Tuning the mean nearest-neighbour distance of ZrCu (Cm) by varying the biaxial strain in the (100) plane

For ZrCu (Cm), a mean nearest-neighbour distance of 2.646 Å is wanted, with a tolerance of 0.003 Å. The biaxial strain in the (100) plane is changed from run to run, and the mean nearest-neighbour distance is calculated each time with MACE-MPA-0 in MACE. It should be kept in mind that runs are possible at -2.4, -1.2, 0, +1.2 and +2.4 % and at no other settings.

At +1.2 %, the first run gives 2.690 Å.

The result obtained so far is too high. This can be corrected by using the fact that stretching a crystal usually moves its atoms apart. On that basis 0 % is chosen, giving 2.669 Å.

From the last two runs, a straight line gives about -1.3 % for the target. The closest available setting, -1.2 %, is chosen, and 2.648 Å is found.

This is within the tolerance, so the search is complete.